We search 11 point defects in crystals that contain germanium for a maximum gap near the Fermi level of 3.58 eV within 0.10 eV, computing one candidate at a time with PBEsol in the unnamed code.

We start from known values. The next table gives the distance to the site's neighbours of each candidate from earlier work.

```
candidate,crystal structure,defect,mean distance to neighbours (Å)
Sc2Ge2O7,C2/m,"B-doped, cell of 33 atoms",1.4937
ZrHfSiGeO8,I-4,"Ta-doped, cell of 48 atoms",2.1610
Si3Ge,P-4m2,"P-doped, cell of 32 atoms",2.3368
MgGeN2,Pna2_1,"C-doped, cell of 32 atoms",2.0610
Sr2TiGeO6,Fm-3m,"N-doped, cell of 40 atoms",1.9040
Si11Ge3,Cm,"P-doped, cell of 28 atoms",2.3380
ZnGeP2,I-42d,"Se-doped, cell of 32 atoms",2.5029
ZnGeO3,R-3,"Si-doped, cell of 40 atoms",1.8099
Ti2SiGeO8,Immm,"Nb-doped, cell of 36 atoms",1.9723
SiGe2SnO8,Cmm2,12.5% Ga,1.9745
GeTe2O6,P2_1/c,"Cl-doped, cell of 36 atoms",2.6105
```

Earlier results for point defects in crystals that contain germanium show that a larger distance to the site's neighbours mostly goes with a smaller maximum gap near the Fermi level. We use this to choose the next candidate.

SiGe2SnO8 with 12.5% Ga comes first, with a maximum gap near the Fermi level of 1.85 eV. Since the value falls short of the target, B-doped Sc2Ge2O7 comes next, with a smaller distance to the site's neighbours of 1.4937 Å. It gives 3.65 eV. That matches the target of 3.58 eV, and the search ends after two runs.